**Finding the biaxial strain in its plane that gives HfTe2 (single layer) a chosen maximum zone-centre phonon frequency without LO shift**

Which biaxial strain in its plane gives HfTe2 (single layer) a maximum zone-centre phonon frequency without LO shift of 167 cm⁻¹, within 1 cm⁻¹? We find out by calculation with PW91 in GPAW. Runs are available only at 0, +1, +2 and +3 %.

The starting point is 0 %. There the value is 176 cm⁻¹.

The search starts at the edge of the range of settings. That first value is already too high. So every remaining candidate lies on one side. Next comes +1 %. The result is 174 cm⁻¹.

We moved in the right direction, but too little. The next setting, +3 %, goes further. The result is 167 cm⁻¹.

The target was 167 cm⁻¹. This result lies within the tolerance, so we stop after three runs.